Which of 13 crystals of two elements has an effective electron mass of 0.69 mₑ, within 0.03 mₑ? We calculated the effective electron mass one candidate at a time with TASK in VASP. We took structures that had already been relaxed with HSE06. Earlier calculations give the band gap of each candidate, listed below.

```
candidate           band gap (eV)
CdP2 (Pna2_1)               2.173
HfO2 (Pca2_1)               5.835
GaAs (wurtzite)             1.508
SiC (P6_3mc)                2.953
MgSe (wurtzite)             5.062
Sn3N4 (P6_3/m)              1.270
CdS (zinc blende)           2.604
HfS2 (Pca2_1)               1.977
PbTe (rock salt)            1.728
Nb2O5 (C2/m)                3.302
ZnO (rock salt)             2.390
Si3N4 (P6_3/m)              6.024
BeSe (zinc blende)          3.932
```

Earlier results for crystals of two elements show that those with a larger band gap mostly have a larger effective electron mass, which guides the choice among these candidates. The search began with GaAs, with a result of 0.08 mₑ. Since the result is too low, we chose Nb2O5, whose band gap is larger at 3.302 eV, and obtained 0.68 mₑ. This lies within the tolerance around the target of 0.69 mₑ, so this crystal is the one sought, found after two runs.